# Search over biaxial strain in the (010) plane for a target strain normal to the plane in Co2NiRuSi8 (C2/m)

At which biaxial strain in the (010) plane does the strain normal to the plane of Co2NiRuSi8 (C2/m) come to 1.801 %, within 0.200 %? We answer this with SevenNet-0 runs in SevenNet. The only settings we can calculate are -1, -0.5, +0.5 and +1 %.

At -0.5 % the calculation returns 0.873 %. The value so far is too low. Since a crystal that is stretched in a plane usually gets thinner across it, the next run moves to -1 %, which gives 1.729 %. The value is close enough to 1.801 %, so the search closes after two runs.